Using SIESTA 5.4.2 and WC, we search for the biaxial strain in the (001) plane at which CsPbF3 (cubic perovskite) reaches a strain normal to the plane of -0.769 % within 0.080 %. Calculations are available only at the following settings: -2, -1, +1 and +2 %.

Starting at -2 %, the calculation yields 0.752 %.
Physics tells us that a crystal that is stretched in a plane usually gets thinner across it. With the current value too high, the search moves to +1 %, which gives -0.384 %.
Fitting a straight line to the last two results puts the target at roughly +2.0 %. Running at +2 %, the nearest setting, gives -0.783 %.
That value lies close enough to the target of -0.769 %, and the search stops after three runs.